The aim was a lattice parameter c of 9.096 Å for NbWO5 (I4mm), with a tolerance of 0.040 Å, reached by varying the pressure. All runs were done in UPET at the PET-OMat-S level. Runs were available for 0, 2, 4, 6 and 8 GPa, and only for these.

The first run, at 2 GPa, gave 9.249 Å.

It is known that pressure usually shortens the lattice parameters. With the value too high, 6 GPa was chosen next and gave 8.907 Å.

Taking a straight line through the previous two runs, the target lay at about 3.8 GPa. 4 GPa was the nearest setting available and gave 9.090 Å.

The result lay within the tolerance of the target, so no further runs were made.